Adjusting the biaxial strain in the (0001) plane to reach a target volume per atom in WS2 (P6_3/mmc)

Using GFN1-xTB in tblite, I searched for the biaxial strain in the (0001) plane at which the volume per atom of WS2 (P6_3/mmc) equals 17.072 Å³, within a tolerance of 0.030 Å³. As it stands, we can compute results at -0.8, 0, +0.8 and +1.6 % and at no other settings.

The starting point was +1.6 %, where the result was 17.523 Å³. With the result too high, I relied on the fact that stretching a crystal usually gives it more volume. That points towards +0.8 %, which gave 17.302 Å³. On a straight line through the two latest runs, the target falls at about -0.03 %. The run at 0 %, the closest available, gave 17.076 Å³. As this is within the tolerance, no further runs were needed. The search took three runs in total.